### Protocol: finding a chosen volume per atom within a set of crystals of space group Imm2 that contain molybdenum

This experiment searches 13 crystals of space group Imm2 that contain molybdenum for a volume per atom of 16.6 Å³, allowing 0.2 Å³ either way. Each candidate is calculated separately with PBE, using CP2K. The following table lists the candidates with their mean atomic mass, which is known beforehand.

| candidate | mean atomic mass (u) |
|---|---|
| ZrHfMoN3 | 67.9 |
| AlWMo2 | 100.7 |
| NbWMoSi6 | 60.1 |
| VMo3Si4Ge4 | 61.8 |
| MoSi2C3 | 31.4 |
| TaMoC2 | 75.2 |
| Ti2WMoCN | 66.9 |
| TiMoN2 | 43.0 |
| Hf3MoN2 | 109.9 |
| Ti2TaVMo2 | 86.6 |
| AlW2Mo | 122.7 |
| ZrHfNb2MoN5 | 62.2 |
| TiNbMo2 | 83.2 |

The choice of candidates is guided by a trend seen in earlier results for crystals of space group Imm2 that contain molybdenum: where the mean atomic mass is higher, the volume per atom is mostly larger as well. The first run is for MoSi2C3 and gives 11.3 Å³. Since the value is too low, the next crystal should have a higher mean atomic mass. The choice is Ti2TaVMo2, at 86.6 u, and it yields 16.6 Å³. The result matches the target of 16.6 Å³ within the tolerance, and this crystal is the one sought. The search ends after two runs.